The ionisation energy of GaSe (single layer) is to be brought to 6.01 eV, within 0.01 eV, by adjusting the biaxial strain in its plane. All runs use r2SCAN in GPAW 26.7.0. The runs were restricted to 0, +0.75, +1.5 and +2.25 %, and no other settings can be evaluated.

The run at +2.25 % returns 5.98 eV. An extreme setting was used for the first run, and the resulting value fell short of the target. The remaining settings all lie on one side of it. Of these, +0.75 % came next and gave 6.04 eV. On a linear estimate from the last two runs, about +1.50 % is required. The run at +1.5 %, closest to this, gives 6.01 eV. The target is thereby reached within the tolerance, which ends the search after a total of three runs.